Progress report: searching crystals of space group P4/nmm for a given band gap on the k-point mesh

The question is which of 13 crystals of space group P4/nmm has a band gap on the k-point mesh of 3.92 eV, within 0.10 eV. I answer it by calculating the candidates one after another with PBE+U in VASP. Gaps under 0.1 eV are given as zero. The table below gives the volume per atom of each candidate, as known from earlier calculations.

```
candidate	volume per atom (Å³)
EuPt2As2	20.26
CsKV2F8	16.41
Cd2FeSiO5	12.79
Mn2CdSiO5	12.50
EuCo4Ni6Si2	12.25
EuIr2SiGe	18.36
Li2CoOF2	9.06
LiNiOF	9.01
KErMnO4	13.07
Li2NiOF2	8.82
EuIr2Pb2	24.36
GdOs2As2	18.26
CdCo2GeO5	12.34
```

Among crystals of space group P4/nmm, earlier results show that a larger volume per atom mostly goes with a smaller band gap on the k-point mesh. I let this guide which candidate to try. I started with Mn2CdSiO5. Its band gap on the k-point mesh comes out as 1.29 eV. The value is below the target. I therefore chose LiNiOF, with its smaller volume per atom of 9.01 Å³, and got 2.64 eV. Since the result is too low, I moved to Li2NiOF2, whose volume per atom is smaller at 8.82 Å³. The result is 3.89 eV. I therefore ended the search here, since this is the crystal I set out to find.